A target minimum optical phonon frequency among crystals of space group P2_1/m

The aim is to find, among 11 crystals of space group P2_1/m, one with a minimum optical phonon frequency of 83.33 cm⁻¹ (tolerance 3.00 cm⁻¹). Each candidate is calculated in turn with PET-OMat-S in UPET. The bulk modulus of each candidate is known from earlier calculations and listed below.

```
candidate	bulk modulus (GPa)
HfTaNbN3	275.47
PdPtSiGe	138.62
VPt2Si	139.83
CoPtSiGe	163.41
TiTaCo2Si2	197.11
Pd2SiGe	132.56
TiNbCo2Si2	190.17
Ru2SiGe	192.91
Ag3PbP7	41.77
TiCo2MoSi2	206.09
TiVCo2Si2	187.80
```

The choice is guided by earlier results for crystals of space group P2_1/m: where the bulk modulus is higher, the minimum optical phonon frequency is mostly higher.

1. The first candidate is TiNbCo2Si2, with a minimum optical phonon frequency of 134.71 cm⁻¹.
2. Above the target, hence Pd2SiGe next, whose bulk modulus of 132.56 GPa is lower. Result: 83.81 cm⁻¹.

The result is within tolerance, so this is the crystal sought, and the search ends after two runs.